We want a crystal with an effective electron mass of 0.49 mₑ, give or take 0.02 mₑ, from a set of 12 crystals that contain yttrium. Each candidate gets its own PBE calculation in SIESTA.

Here is the band gap of each candidate, from earlier calculations.

| candidate | structure | band gap (eV) |
|---|---|---|
| NaYF4 | R-3m | 6.764 |
| Y2Sc3Al3N8 | Pmm2 | 0.502 |
| LaYAl2O6 | P4/mmm | 3.117 |
| LuYAl2O6 | P4/mmm | 2.945 |
| YGa2N3 | Immm | 0.646 |
| YAlN2 | P3m1 | 1.670 |
| YGa2N3 | Cm | 1.030 |
| YScTa2O8 | I-4 | 3.809 |
| Cs2Y2Cd2Te5Se | Amm2 | 1.535 |
| LuYSi2O7 | C2 | 4.729 |
| LuYAl2O6 | P-3m1 | 3.502 |
| LuYO3 | R32 | 4.327 |

For crystals that contain yttrium, the band gap and the effective electron mass have mostly risen together in earlier results. So we pick candidates with that in mind.

The first candidate is YAlN2. Its effective electron mass comes out at 0.33 mₑ.

The last result sits below the target. Next comes LuYAl2O6 (P4/mmm), with its larger band gap of 2.945 eV, and it gives 0.46 mₑ.

By a linear estimate, the target needs a band gap of about 3.239 eV. Among the remaining crystals, LaYAl2O6 is closest at 3.117 eV. Its result is 0.51 mₑ.

Found it after three runs. The search ends.